To find a Young's modulus of 251.62 GPa within 10.00 GPa among 17 crystals of space group Pm, candidates are calculated one at a time with PET-OMat-S in UPET 0.3.1. Previously calculated volumes per atom of the candidates are given in the table below.

```
candidate	volume per atom (Å³)
FeNiP	11.0
Co2PdPtGe4	15.1
Ni3OsB4	8.6
GaIn3SbN3	18.3
La2ScFeO6	15.8
Ga2In2SbAs3	28.2
Co9CuAg2	12.1
ZrHfCN	12.4
VSnN2F2	12.3
Pt4RuMoSi6	14.8
ZnCd2HgSe2S2	26.6
Cu6AsPS8	18.0
Ta4W2CN5	11.4
NbMo3Si3Ge	15.5
Ti2IrRuSi4	14.2
Al4Ga2Sb3P3	25.2
Mn4RhIr3Si4	14.0
```

For crystals of space group Pm, earlier results indicate that the Young's modulus is mostly lower where the volume per atom is larger. This guides the choice.

We start with Co2PdPtGe4, whose Young's modulus comes out as 143.85 GPa.

This is too low, so a crystal with a smaller volume per atom follows: Ni3OsB4 (8.6 Å³), which gives 255.01 GPa.

The target is met by Ni3OsB4, at 255.01 GPa, after two runs.